Among crystals that contain oxygen, a crystal with the wanted maximum zone-centre phonon frequency without LO shift

Which of these 9 crystals that contain oxygen has a maximum zone-centre phonon frequency without LO shift of 831.16 cm⁻¹, to within 20.00 cm⁻¹? We work through them one at a time with SevenNet-0 in SevenNet 0.13.0. For each candidate, the mean nearest-neighbour distance is known from earlier calculations and is given in the following table.

```
candidate   structure  mean nearest-neighbour distance (Å)
BaCaRu2O6        Imm2                               2.1113
CaNb2Sn3O9      P-3m1                               2.1183
K5AuCO            R3m                               2.6653
ZrGe3Sn2O9      P-3m1                               2.0861
LuMgScO4         I4mm                               1.9377
BaSrHfTiO6     P4/nmm                               2.1766
Sb4TeSO4         Cmmm                               2.4605
SnSiO4          P-3m1                               1.7399
La4SeSO4         P2/m                               2.5413
```

Earlier results for crystals that contain oxygen show that those with a larger mean nearest-neighbour distance mostly have a lower maximum zone-centre phonon frequency without LO shift. We use this to guide the choice among the candidates.

First up is K5AuCO, with a result of 506.62 cm⁻¹. The result is below the target. We move to a smaller mean nearest-neighbour distance and pick BaSrHfTiO6 (2.1766 Å), which gives 842.29 cm⁻¹. The result lies within the tolerance, so this crystal is the one we wanted.